This brief records a search for the biaxial strain in the (001) plane that brings the maximum zone-centre phonon frequency without LO shift of Na2PtO2 (Immm) to 526 cm⁻¹, to within 1 cm⁻¹, using PBE as implemented in VASP. The admissible settings are limited to -2.4, -1.2, 0, +1.2 and +2.4 %.

The search begins at 0 %, which gives 529 cm⁻¹.

This is too high. As a single run does not show which direction to take, a second run is made at +1.2 %. It gives 526 cm⁻¹.

The value is sufficiently close to the target of 526 cm⁻¹, and the search is complete after two runs.